We look among 12 crystals that contain rhenium for one whose formation energy equals -1.86 eV/atom to within 0.02 eV/atom. Each candidate in turn receives an rVV10 calculation in VASP 6.6.1.

The table below lists the mean nearest-neighbour distance for every candidate, taken from earlier calculations.

<table>
<tr><th>candidate</th><th>structure</th><th>mean nearest-neighbour distance (Å)</th></tr>
<tr><td>TaReTeSe3</td><td>P3m1</td><td>2.632</td></tr>
<tr><td>ReMoTe3S</td><td>P3m1</td><td>2.661</td></tr>
<tr><td>ReMo3Te4S4</td><td>P3m1</td><td>2.585</td></tr>
<tr><td>ReMoSe4</td><td>P-6m2</td><td>2.570</td></tr>
<tr><td>Re3WTe4S4</td><td>P3m1</td><td>2.605</td></tr>
<tr><td>ReMoTe2S2</td><td>P3m1</td><td>2.550</td></tr>
<tr><td>ReTeSe</td><td>P-3m1</td><td>2.628</td></tr>
<tr><td>ReMoO6</td><td>Amm2</td><td>1.824</td></tr>
<tr><td>ReWTe2S2</td><td>P3m1</td><td>2.552</td></tr>
<tr><td>TaReMoP3</td><td>Amm2</td><td>2.492</td></tr>
<tr><td>ReTe2</td><td>CdI2 type</td><td>2.754</td></tr>
<tr><td>ReMoTe4</td><td>P-6m2</td><td>2.758</td></tr>
</table>

For crystals that contain rhenium, previous results indicate that mean nearest-neighbour distance and formation energy mostly rise together, so that a larger mean nearest-neighbour distance points to a higher formation energy. This serves as a guide in the search.

For ReTeSe, our first candidate, the calculation yields 0.14 eV/atom. Too high a value calls for a smaller mean nearest-neighbour distance. With 1.824 Å, ReMoO6 fits, and its calculation yields -1.87 eV/atom. Here the result agrees with the target of -1.86 eV/atom, which identifies this crystal as the one sought.